### Biaxial strain in the (001) plane needed to reach a target volume per atom in Co2NiPt (C2/m)

At which biaxial strain in the (001) plane does the volume per atom of Co2NiPt (C2/m) reach 12.531 Å³, within 0.020 Å³? This is answered here by calculations with MACE-MPA-0 in MACE 0.3.16. Calculations are available only at the following settings: 0, +1.2, +2.4 and +3.6 %.

The search starts at 0 %, and the value there is 12.390 Å³. Because stretching a crystal usually gives it more volume, a result that is too low tells us which side to search on. The next run uses +2.4 % and gives 12.690 Å³. The last two results, joined by a straight line, reach the target at about +1.1 %. Taking the nearest available setting, +1.2 %, gives 12.542 Å³. The value is within the tolerance, which completes the search after three runs.